The aim of this part of the work was to locate the pressure for which the volume per atom of MgCdS2 (R-3m) equals 17.4 Å³ within a tolerance of 0.1 Å³. The calculations were carried out with r2SCAN in VASP 6.6.1. Since runs are possible only at 0, 4, 8 and 12 GPa, the answer is restricted to these values.

The first calculation, at 0 GPa, gives 19.0 Å³. It is known that pressure lowers the volume per atom. As the current result was too high, this pointed to 8 GPa as the next setting, and the run there gave 17.5 Å³. The result is thus within the tolerance, and the search concluded after two runs in total.